**Screening hafnium-doped crystals that contain oxygen for a desired change in volume per atom**

The aim is to find, among 14 hafnium-doped crystals that contain oxygen, one with a change in volume per atom of 1.64 % within 0.10 %. Candidates are calculated one at a time with PBEsol in VASP 6.6.1. The table below lists the distance to the site's neighbours for each candidate, taken from earlier calculations.

| candidate | crystal structure | defect | mean distance to neighbours (Å) |
|---|---|---|---|
| Sc2TaNbO8 | P2 | Hf-doped, cell of 24 atoms | 2.0756 |
| ZrTi3O8 | Pm | Hf-doped, cell of 24 atoms | 2.0032 |
| TiO | NiAs type | Hf-doped, cell of 36 atoms | 2.1830 |
| LaYAl2O6 | R32 | Hf-doped, cell of 40 atoms | 2.1444 |
| Mg2TiGeO6 | R3 | Hf-doped, cell of 40 atoms | 2.0679 |
| Ba2Zr7O16 | R-3 | Hf-doped, cell of 25 atoms | 2.0885 |
| ScTaO4 | Pc | Hf-doped, cell of 24 atoms | 2.1260 |
| ZrCdO3 | R3c | Hf-doped, cell of 30 atoms | 2.0863 |
| Y2AlGaO6 | R3 | Hf-doped, cell of 40 atoms | 2.1691 |
| SrTiO3 | I4/mcm | Hf-doped, cell of 40 atoms | 2.0383 |
| BaSrZrTiO6 | I-4 | Hf-doped, cell of 40 atoms | 2.0710 |
| Zr3SiO8 | P-43m | Hf-doped, cell of 48 atoms | 1.9782 |
| TaAlO4 | Cmmm | Hf-doped, cell of 24 atoms | 2.0520 |
| SiO2 | P4_2/mnm | Hf-doped, cell of 24 atoms | 1.9961 |

Within hafnium-doped crystals that contain oxygen, earlier data show that crystals with a larger distance to the site's neighbours mostly have a smaller change in volume per atom. This is used to direct the search. First, Hf-doped SiO2 is calculated, giving 7.58 %. As the value is above the target, Hf-doped Y2AlGaO6 is tried next, having a larger distance to the site's neighbours (2.1691 Å). It yields -1.22 %. The last two results, joined by a straight line, point to a distance to the site's neighbours near 2.1129 Å. The closest remaining candidate, Hf-doped ScTaO4 (2.1260 Å), gives 1.61 %. This lies within the tolerance of the target, and the crystal is the one looked for. The search ends after three runs.